**Which biaxial strain in the (0001) plane brings NiAs (NiAs type) to the wanted mean nearest-neighbour distance?**

We calculate the mean nearest-neighbour distance of NiAs (NiAs type) with PBEsol in VASP at several values of the biaxial strain in the (0001) plane, and stop when it reaches 2.432 Å within 0.002 Å. We restrict the search to -2, -1, 0, +1 and +2 %, since the setup allows runs at these settings only.

We begin with a run at 0 %, which gives 2.419 Å.

The result so far is too low. Since stretching a crystal usually moves its atoms apart, the search moves to +2 %, which gives 2.436 Å.

The target lies between the results at 0 % and +2 %, so we run +1 % next, which lies between them. It gives 2.431 Å.

The value is close enough to 2.432 Å, so no further runs follow.